At which share of S replaced by As does the lattice parameter a of MgS (rock salt) reach 5.2310 Å, within 0.0020 Å? This was determined by PBE calculations in the unnamed plane-wave code. Runs can be carried out at 0, 3.7, 6.25 and 12.5 % and at no other settings.

The search begins at 12.5 %, where the result is 5.2739 Å. The value from the first run, taken at an end of the range, was too high. Since the search cannot go further in that direction, it proceeds to 3.7 %, where the value is 5.2442 Å. Moving in the same direction, the search continues at 0 %, as the previous step fell short. The result is 5.2298 Å. The tolerance is satisfied with this run, which concludes the search after three runs.